This memo sets out a search among 14 crystals of space group Amm2 that contain phosphorus for a Young's modulus of 108.2 GPa within 10.0 GPa, calculating one candidate at a time with PET-OMat-S in UPET. Earlier calculations give the following values of volume per atom for the candidates.

| candidate | volume per atom (Å³) |
|---|---|
| Ga4SbAsP2 | 23.78 |
| TaNbMoP3 | 15.53 |
| TaNb4P5 | 16.16 |
| K4Li2AsP | 30.07 |
| Co2Ni4P3 | 10.88 |
| Al4As3P | 22.85 |
| Al4SbAsP2 | 23.67 |
| Ti3Mn3InP | 14.11 |
| Al4SbAs2P | 24.43 |
| AlB3P4 | 14.01 |
| TaW2MoP4 | 14.91 |
| In4SbAsP2 | 29.66 |
| Au4SnPbP4 | 21.38 |
| TaNb2WP4 | 15.68 |

For crystals of space group Amm2 that contain phosphorus, previous results indicate that the Young's modulus is mostly lower where the volume per atom is larger. The choice of the next candidate follows this trend.

1. The first candidate is TaNbMoP3, with a Young's modulus of 303.9 GPa.
2. Being too high, this points towards a larger volume per atom. The candidate Al4SbAs2P, with a volume per atom of 24.43 Å³, gives 89.5 GPa.
3. The straight line through the two latest results meets the target at a volume per atom of about 23.65 Å³. Among the remaining crystals Al4SbAsP2, with 23.67 Å³, is closest, and its result is 94.0 GPa.
4. This is below the target, so a crystal with a smaller volume per atom was chosen next: Al4As3P, whose volume per atom is 22.85 Å³. It gives 102.8 GPa.

The result lies within tolerance of the target of 108.2 GPa, so the search closes with this crystal.